**Effective hole mass among crystals that contain gallium**

In this part we want to find which of 11 crystals that contain gallium has an effective hole mass of 0.733 mₑ, within 0.080 mₑ. The effective hole mass is calculated for one candidate at a time with r2SCAN+D3(BJ)-ATM in the unnamed code. From earlier calculations we already know the band gap for every candidate. These values are shown here:

<table>
<tr><th>candidate</th><th>structure</th><th>band gap (eV)</th></tr>
<tr><td>NaMgGaO3</td><td>C2/c</td><td>3.007</td></tr>
<tr><td>SrAlGaSe4</td><td>P4/nbm</td><td>2.283</td></tr>
<tr><td>GaInS2</td><td>R3m</td><td>1.490</td></tr>
<tr><td>Al2Ga4As3P3</td><td>P1</td><td>1.713</td></tr>
<tr><td>GaInS3</td><td>R32</td><td>0.981</td></tr>
<tr><td>GaInF6</td><td>R-3</td><td>5.554</td></tr>
<tr><td>Ga4C3</td><td>R-3m</td><td>0.548</td></tr>
<tr><td>GaTeCl</td><td>Pnnm</td><td>2.576</td></tr>
<tr><td>GaAlP2</td><td>P3m1</td><td>1.826</td></tr>
<tr><td>GaP</td><td>wurtzite</td><td>1.771</td></tr>
<tr><td>GaInSe2</td><td>R3m</td><td>0.922</td></tr>
</table>

Earlier results for crystals that contain gallium show that those with a larger band gap mostly have a larger effective hole mass. We used this to guide which candidate to try. For GaAlP2, our first candidate, we get an effective hole mass of 0.348 mₑ. That falls short of the target. Moving to a larger band gap, we tried SrAlGaSe4 at 2.283 eV, which gives 0.728 mₑ. That is close enough, so this is the one.